This page records a search for the thickness of a film with (001) faces at which the density of states near the Fermi level of TaNi2 (I4/mmm) comes to 0.88 states/eV per atom, with a tolerance of 0.03 states/eV per atom. All runs use PBEsol in VASP 6.6.1. Any answer must be taken from the settings that can actually be run, which are 3.9, 7.8, 11.7 and 15.6 Å.

At 3.9 Å, the first value obtained is 1.27 states/eV per atom.

The first run used the setting at one end of the range, and its value came out too high. That leaves only the settings on one side, so 7.8 Å is tried next. It gives 0.88 states/eV per atom.

This meets the target of 0.88 states/eV per atom within the tolerance, so no further runs are needed.